I looked for the biaxial strain in the (001) plane that brings the density of SnPbSeS (Pm) to 6.98 g/cm³, within 0.02 g/cm³, using rev-vdW-DF2 in VASP. Only -3, -2, -1 and 0 % are available as settings for the runs, so intermediate values can't be checked directly.

First run: 0 %, giving 6.76 g/cm³.

The value so far is too low. Since stretching a crystal usually lowers its density, the next setting to try is −1 %, which gave 6.86 g/cm³.

The linear estimate from the last two runs is about −2.2 %. I used the nearest available setting, −2 %, and got 6.97 g/cm³.

This one is inside the tolerance, which ends the search.